This search looks for the biaxial strain in the (110) plane at which the in-plane stress of LaCuSeO (P4/nmm) equals -2.57 GPa within 0.20 GPa. Each run is a MACE-MPA-0 calculation in MACE. Only the following settings can be used for a run: -2, -1, +1 and +2 %.

I start at +1 %, which gives 1.18 GPa. The value so far is too high. Since more stretching needs more tensile stress, I moved to -2 %, which gave -2.47 GPa. This result is close enough to the target of -2.57 GPa, and I end the search after two runs.